We looked for the biaxial strain in the (100) plane that brings the volume per atom of AgSbCl4 (C2/m) to 27.409 Å³ (tolerance 0.030 Å³), calculating with vdW-DF-cx in SIESTA. Calculations can only be run at the following settings: 0, +1, +2 and +3 %.

The first run, at 0 %, gives 26.963 Å³.

The current value is too low. As stretching a crystal usually gives it more volume, +1 % is the sensible next step, and it gives 27.196 Å³.

A straight line through the last two runs reaches the target at about +1.9 %. The nearest available setting is +2 %, which gives 27.416 Å³.

That falls within the tolerance, which ends the search after three runs.